Here is the question. Which of these 15 crystals of space group P4/mmm that contain oxygen has a mean nearest-neighbour distance of 2.174 Å, within 0.010 Å? We calculate the mean nearest-neighbour distance one candidate at a time, with PET-OMat-S in UPET.

Each candidate comes with a known mean atomic mass. The table shows these values.

<table>
<tr><th>candidate</th><th>mean atomic mass (u)</th></tr>
<tr><td>LaGa2BiO6</td><td>58.33</td></tr>
<tr><td>Ca2ScTaO6</td><td>40.21</td></tr>
<tr><td>Ba2NbBiO6</td><td>67.25</td></tr>
<tr><td>LiCoO2</td><td>24.47</td></tr>
<tr><td>Ba2InAsO6</td><td>56.04</td></tr>
<tr><td>Ba2NbInO6</td><td>57.84</td></tr>
<tr><td>Ba2RuSnO6</td><td>59.04</td></tr>
<tr><td>GaPb2BiO6</td><td>78.91</td></tr>
<tr><td>Sr2MnCrO6</td><td>37.82</td></tr>
<tr><td>ReTcO6</td><td>47.40</td></tr>
<tr><td>VPb2BiO6</td><td>77.03</td></tr>
<tr><td>MgZnO2</td><td>30.42</td></tr>
<tr><td>K2TaSbO6</td><td>47.69</td></tr>
<tr><td>BaSc2ZrO6</td><td>41.45</td></tr>
<tr><td>Ba2VSbO6</td><td>54.34</td></tr>
</table>

Here is a rule of thumb for crystals of space group P4/mmm that contain oxygen. When the mean atomic mass is higher, the mean nearest-neighbour distance is mostly larger, too. Earlier results support this, and we use it to choose.

1. We calculate Ba2VSbO6 first and get 2.187 Å.
2. The result is too high, so the next mean atomic mass should be lower. K2TaSbO6 has 47.69 u. It gives 2.176 Å.

That is close enough to the target. This crystal is the one, and it took two runs to find.